Screening crystals that contain germanium for a given band gap

The aim is to find, among 15 crystals that contain germanium, a crystal whose band gap is 1.854 eV within 0.100 eV. Each candidate is calculated in turn with AM05 in Quantum ESPRESSO. The structures used here had earlier been relaxed with r2SCAN.

Known for all candidates is the mean atomic mass, listed here:

```
candidate,structure,mean atomic mass (u)
ZnAl2GeO6,P-6m2,28.8
PdGe,Pnma,89.5
HfGa4Si2GeO14,Cm,36.8
GaGe2SbTe5,Cm,108.3
Cu2GeS3,Cm,49.3
BaGe6N8,Imm2,45.7
Ge3SnO8,C2/m,38.7
PtGe2,I4/mmm,113.4
Ge7Te6Se,R3,96.6
SiGeO4,Cc,27.5
PdPt3Si3Ge,Pm,106.1
La3GeN3O2,Fmm2,62.6
TaWSi3Ge,Cm,86.9
Mg3ZnSi2Ge2O12,P1,26.6
SiGe,wurtzite,50.4
```

Among crystals that contain germanium, a higher mean atomic mass mostly goes with a smaller band gap, according to earlier results. The choice of candidate follows this.

The first candidate is PtGe2, and its band gap comes out as 0.000 eV.

That lies below the target. Choosing a lower mean atomic mass leads to TaWSi3Ge, at 86.9 u, which gives 0.000 eV.

Too low, so the search moves to a lower mean atomic mass. BaGe6N8, at 45.7 u, gives 2.925 eV.

By a straight line through the last two results, the target lies at a mean atomic mass of roughly 60.8 u. Next is La3GeN3O2 (62.6 u), with a result of 1.877 eV.

This crystal meets the target within the tolerance, which ends the search.